Using MACE-MPA-0 in MACE, we search for the biaxial strain in the (11-20) plane at which the density of TiSn3S8 (R-3m) equals 3.964 g/cm³, give or take 0.010 g/cm³. Calculations are available only at -2, -1, 0, +1 and +2 %, so the answer has to be one of these settings.

The search opens with a run at −1 %, which gives 4.042 g/cm³. The value so far is too high. Since stretching a crystal usually lowers its density, the next setting to try is 0 %, which gives 3.987 g/cm³. That was in the right direction but fell short, so the next run is at +1 %, further along, which gives 3.932 g/cm³. Neither 0 % nor +1 % gives a result within the tolerance, although 3.964 g/cm³ lies between their results and the two are adjacent settings. The best we can report is 0 %, with 3.987 g/cm³. A linear estimate places the target near +0.4 %.